**Searching among crystals that contain molybdenum for a chosen density of states near the Fermi level**

Our question is which of 12 crystals that contain molybdenum has a density of states near the Fermi level of 0.604 states/eV per atom, allowing a tolerance of 0.020 states/eV per atom. We calculate the density of states near the Fermi level with optB88-vdW in VASP, one candidate after another. For these calculations we started from crystal structures that had been relaxed with PBEsol.

The table below gives the mean atomic mass of each candidate, a value we already know before the search begins.

```
candidate    structure  mean atomic mass (u)
TiMoN             Imma                  52.6
Ni3MoSi2Ge2         Pm                  59.2
AlGaMo4C2        P-6m2                  63.1
Sr2ZrMoO6       P4/mmm                  45.8
MoSi2           I4/mmm                  50.7
Ca2FeMoSi2       P-4m2                  48.0
WMoO5             Amm2                  51.4
WMo2              Fmmm                 125.2
Ta6Mo             C2/m                 168.8
MoN          NiAs type                  55.0
Co3Pd2MoSi3       Amm2                  63.3
Hf2Mo3N5          R-3m                  71.5
```

To choose among the candidates, we rely on earlier results for crystals that contain molybdenum. In those, a higher mean atomic mass has mostly been accompanied by a higher density of states near the Fermi level.

For Hf2Mo3N5, the first candidate, the result is 0.556 states/eV per atom. The result is too low. Following our rule, we turn to WMo2, which has a higher mean atomic mass of 125.2 u, and obtain 0.586 states/eV per atom. That is close enough to 0.604 states/eV per atom, which makes this crystal the one we wanted. We needed two runs to find it.